Finding a set transverse speed of sound among crystals of space group I-42d

This search covers 11 crystals of space group I-42d. The target transverse speed of sound is 1.500 km/s, within 0.080 km/s. Candidates are calculated one after the other with MACE-MPA-0 in MACE 0.3.16. The volume per atom of every candidate is known from earlier calculations:

\begin{tabular}{lr}
\hline
candidate & volume per atom (Å³) \\
\hline
LiBS2 & 14.862 \\
BePbN2 & 12.004 \\
MgSnAs2 & 28.443 \\
MgSiAs2 & 24.041 \\
CdSnAs2 & 29.376 \\
MgCl2 & 33.535 \\
CdSnSb2 & 35.896 \\
CoCl2 & 28.681 \\
Si2PbN4 & 12.165 \\
Ge2SnN4 & 12.906 \\
MgGeAs2 & 25.640 \\
\hline
\end{tabular}

Among crystals of space group I-42d, a larger volume per atom mostly goes with a lower transverse speed of sound, according to earlier results. We use this to choose the next candidate.

The first candidate, MgSnAs2, gives 1.947 km/s. Above the target. Next candidate: MgCl2, with a larger volume per atom of 33.535 Å³. Result: 1.507 km/s. It meets the target of 1.500 km/s within the tolerance. The search stops after two runs.